Finding a given electron affinity among films with (110) faces

We look for an electron affinity of 2.81 eV, within 0.10 eV, among 14 films with (110) faces. Each candidate gets its own PBE calculation in GPAW.

The band gap of every candidate has been calculated before. These values appear in the table.

| candidate | crystal structure | film | band gap (eV) |
|---|---|---|---|
| Hg3Te2Se(110) | – | 14 Å, Se at the surface | 0.2 |
| RbKAu2(110) | Heusler | 11.6 Å | 0.7 |
| GaBi(110) | zinc blende | 4.6 Å | 0.6 |
| CsTlBrCl(110) | P4mm | 6.9 Å | 3.6 |
| Li2BrCl(110) | P4/mmm | 16.0 Å | 5.4 |
| BaS(110) | rock salt | 13.7 Å | 1.9 |
| Mg2ZnCdO4(110) | P4mm | 4.4 Å | 1.4 |
| HfTiO4(110) | I4_1/amd | 9.6 Å | 3.1 |
| KI(110) | CsCl type | 6.1 Å | 3.1 |
| SnSiO4(110) | I4_1/amd | 9.3 Å | 1.8 |
| InHO2(110) | Pmn2_1 | 13.6 Å | 1.4 |
| Pb2TeS(110) | P4/mmm | 12.6 Å | 0.7 |
| ZrO2(110) | I4_1/amd | 5.7 Å | 3.9 |
| Li3Sb(110) | Fm-3m | 18.5 Å | 0.9 |

Among films with (110) faces, those with a larger band gap mostly have a smaller electron affinity. We use this trend to choose the next candidate. For the first candidate, InHO2(110), the electron affinity is 5.17 eV. Since the result is too high, the next choice is ZrO2(110), with a larger band gap of 3.9 eV. The calculation gives 2.80 eV. This crystal meets the target. No further candidates are needed.